Which of 10 crystals that contain calcium has a minimum direct gap of 4.173 eV, within 0.200 eV? To find out, we calculate the minimum direct gap with HSE06 in VASP for one candidate after another. Before these calculations, all structures had been relaxed with PBE. The mean atomic mass of each candidate is already known and is listed below.

| candidate | mean atomic mass (u) |
|---|---|
| BaCaHf2O6 (P4mm) | 63.04 |
| CaZrTiPbO6 (F-43m) | 48.24 |
| BaCaRe2H18 (P-3m1) | 25.82 |
| CaO (rock salt) | 28.04 |
| CaPdBr6 (R-3) | 78.24 |
| CaPdCl6 (R-3) | 44.90 |
| CaTiSO2 (P4/mmm) | 30.40 |
| CaIn2AsP (P6_3mc) | 75.12 |
| CaMg2Bi2 (P-3m1) | 101.33 |
| CaPdF6 (R-3) | 32.56 |

We rely on a trend seen in earlier results for crystals that contain calcium. Those with a higher mean atomic mass mostly have a smaller minimum direct gap.

For the first candidate, CaIn2AsP, the minimum direct gap comes out as 0.760 eV. The value lies below the target. The next candidate, BaCaRe2H18, has a lower mean atomic mass of 25.82 u and yields 4.673 eV. A straight line through the last two results puts the target at a mean atomic mass of about 32.12 u. Of the remaining candidates, CaPdF6 comes nearest (32.56 u), and it gives 4.253 eV. That matches the target of 4.173 eV, so this crystal is the one sought.